# Candidates for a given band gap among crystals that contain magnesium

Among 12 crystals that contain magnesium, a crystal with a band gap of 4.6 eV, within 0.2 eV, is sought. Candidates are calculated one after the other with PBE+D3 in GPAW 26.7.0. Before the values were calculated, the structures were relaxed with PBE. Each candidate is listed below with its mean atomic mass, which was known beforehand.

| candidate | structure | mean atomic mass (u) |
|---|---|---|
| MgSbF5 | P2_1/c | 34 |
| Mg10GaTl | C2 | 43 |
| BaSrMg4Bi4 | P-3m1 | 116 |
| MgZnF4 | P-42_1m | 28 |
| MgZnSe2 | P3m1 | 62 |
| MgZnHgTe3 | P3m1 | 112 |
| Mg2CuAg | P4/mmm | 55 |
| MgZnCdS3 | Cmc2_1 | 50 |
| Mg4TeSeS2 | P3m1 | 46 |
| MgZnCd2Se4 | Pc | 79 |
| MgH2 | rutile | 9 |
| Mg4Te2SeS | Pm | 58 |

Among crystals that contain magnesium, a higher mean atomic mass has mostly been found together with a smaller band gap in earlier results. The choice of the next candidate is guided by this. A first calculation was made for MgSbF5, giving 4.2 eV. Since the result was too low, MgZnF4 was chosen next for its lower mean atomic mass of 28 u. A value of 4.7 eV was obtained. Since this crystal meets the target, it is taken as the result of the search, which required two runs.